The aim is to find, among 14 crystals with the rock-salt structure, one whose minimum direct gap comes to 4.554 eV, within 0.100 eV. I ran LDA in GPAW 26.7.0 for one candidate at a time. The geometries were relaxed with PBEsol in a separate step before I ran these calculations.

Here are the candidates with their mean atomic mass, which I had before the search.

```
candidate  mean atomic mass (u)
LiCl                      21.20
KI                        83.00
CsCl                      84.18
MgSe                      51.64
LiBr                      43.42
KBr                       59.50
PbTe                     167.40
SrSe                      83.30
BeS                       20.54
KCl                       37.27
TlCl                     119.91
CaTe                      83.84
RbCl                      60.46
AgCl                      71.66
```

I chose candidates using a trend from earlier results for crystals with the rock-salt structure. Within this group, a higher mean atomic mass is mostly accompanied by a smaller minimum direct gap.

First I calculated LiCl and got 6.181 eV. The result was above the target, so the next run was RbCl, with its higher mean atomic mass of 60.46 u. It gave 4.602 eV. The value is close enough to 4.554 eV, so this crystal is the one I wanted, found after two runs.